The target is a minimum direct gap of 1.157 eV, within 0.200 eV, and the candidates are 12 crystals of two elements. Calculations with LAK in VASP 6.6.1 are run for one candidate after another. Before these calculations, the structures had been relaxed with a different method, PBE.

The mean atomic mass of each candidate is already known and is listed below.

```
candidate        mean atomic mass (u)
In2Te3 (Imm2)                  122.49
SiO2 (P3_121)                   20.03
OsAs2 (Pnnm)                   113.36
ZnO (P6_3mc)                    40.69
Ga2O3 (R-3c)                    37.49
TiO2 (rutile)                   26.62
KBr (rock salt)                 59.50
Al2O3 (R-3c)                    20.39
ZnO (wurtzite)                  40.69
TiO2 (P2_1/c)                   26.62
BP (wurtzite)                   20.89
ZrO2 (P4_2/nmc)                 41.07
```

In earlier results for crystals of two elements, the minimum direct gap mostly falls as the mean atomic mass rises, so that a higher mean atomic mass goes with a smaller minimum direct gap. The candidates are chosen accordingly. The search begins with Ga2O3, which gives 3.578 eV. The result is above the target. The search therefore moves to a crystal with a higher mean atomic mass, KBr (59.50 u), which gives 4.812 eV. With KBr, the result moved away from the target instead of toward it. The mean atomic mass is a useful guide but not a complete one, and the search continues. Since the value is too high, a candidate with a higher mean atomic mass is chosen next. This is In2Te3, whose mean atomic mass is 122.49 u, and its result is 0.707 eV. The last two results, joined by a straight line, meet the target at a mean atomic mass of about 115.58 u. Of the remaining crystals, OsAs2 (113.36 u) is closest. It gives 1.230 eV. The search is complete after four runs, because this crystal matches the target within the tolerance.